This section searches 14 crystals that contain boron for one with a minimum direct gap of 4.0 eV, to within 0.1 eV. Candidates are calculated one at a time with r2SCAN+rVV10 in VASP. The crystal structures were not relaxed with the method used for the properties but, in a preceding step, with PBE+D3(BJ). The mean atomic mass of every candidate is already known and is listed in the following table.

```
candidate  structure  mean atomic mass (u)
InB3P2N2        Imm2                    30
AlB5Sb3N3         C2                    41
GaB3P2N2        Imm2                    24
GaB3PN3         Pmm2                    22
InB7N8          Cmm2                    19
NaBH4O4       P2_1/c                    10
AlB3P2N2        Pmm2                    19
AlB7N8            Cm                    13
AlBN2          P-3m1                    16
AlB5N6         P-62m                    14
GaB3SbN3          Cm                    33
AlB6N7          Fmm2                    14
ScBN2             R3                    21
AlB5P3N3          C2                    18
```

The choice was guided by a trend seen in earlier results for crystals that contain boron, namely that a higher mean atomic mass mostly comes with a smaller minimum direct gap.

The first candidate is InB7N8, and its minimum direct gap comes out as 3.1 eV. With the result too low, AlB5N6 is chosen next for its lower mean atomic mass of 14 u. It gives 4.0 eV. This crystal is therefore the one that was sought, found after two runs.